A density of 3.108 g/cm³, within 0.100 g/cm³, was sought among 9 crystals of space group C2 that contain oxygen by calculating one candidate at a time with PBE in VASP.

The following table gives the known mean atomic mass of every candidate.

```
candidate     mean atomic mass (u)
Sc6TaNbO14                      35
Mg2Se3C2O3                      36
Na4ZrCO6                        24
ScB3O6                          17
MgScHfIn5O12                    51
TiCdSi2O7                       30
Na2BiSbO4                       55
Na2TaNbO6                       42
MgZn3Ge4O12                     35
```

In the search, use was made of the tendency, seen in earlier results for crystals of space group C2 that contain oxygen, of a higher mean atomic mass to go mostly with a higher density. First, Sc6TaNbO14 was calculated, yielding a density of 4.846 g/cm³. As the value exceeded the target, Na4ZrCO6, whose mean atomic mass is lower at 24 u, was calculated next and gave 2.734 g/cm³. The two most recent results, joined by a straight line, point to a mean atomic mass of roughly 26 u. TiCdSi2O7, with 30 u, is the nearest remaining candidate, and its calculation gave 4.208 g/cm³. A mean atomic mass between 24 u and 30 u was indicated for the wanted crystal by the results obtained so far and by the rule that guided the search. No remaining candidate has a mean atomic mass within that range, and the search was concluded with no crystal found after three runs. The closest value among the crystals examined was 2.734 g/cm³, for Na4ZrCO6.